## Pressure and the lattice parameter a of Sc2O3 (R-3c)

The aim was to find the pressure at which the lattice parameter a of Sc2O3 (R-3c) reached 5.335 Å, within 0.002 Å. Each run was a PBE calculation in SIESTA 5.4.2. The settings open to the runs were limited to 0, 2, 4 and 6 GPa.

The first calculation was done at 0 GPa and gave 5.366 Å.

The last value was too high. The next setting, 4 GPa, was taken from the side indicated by the fact that pressure usually shortens the lattice parameters, and the run gave 5.335 Å.

This met the target within the tolerance. In all, two runs were made.